Finding the biaxial strain in the (111) plane that gives AlAs (zinc blende) its wanted volume per atom

For AlAs (zinc blende), we search for the biaxial strain in the (111) plane that brings the volume per atom to 22.700 Å³, within 0.070 Å³. Each run uses r2SCAN in the unnamed plane-wave code. The available runs use -2, -1, 0, +1 and +2 %, and nothing lies in between.

Starting at 0 %, we find 22.882 Å³.

So far the value is too high. We know that stretching a crystal usually gives it more volume. This points to -1 % as the next setting, and it yields 22.537 Å³.

Neither -1 % nor 0 % reaches the target within the tolerance, although their results lie on either side of 22.700 Å³, and no setting exists between them. The search therefore reports -1 %, the closer of the two, with 22.537 Å³. Connecting the two results by a straight line gives about -0.5 % for the target.